## Finding the biaxial strain in the (11-20) plane that gives MnBiO3 (R3m) a chosen mean nearest-neighbour distance

PBE calculations in VASP are used to find the biaxial strain in the (11-20) plane at which the mean nearest-neighbour distance of MnBiO3 (R3m) equals 2.0181 Å to within 0.0008 Å. Runs are available at -3, -2, -1 and 0 % and at no other settings.

We begin at 0 % and obtain 2.0236 Å. The value obtained so far is too high. Since stretching a crystal usually moves its atoms apart, the next run uses -1 %, which gives 2.0183 Å. This is within the tolerance, so the search is complete.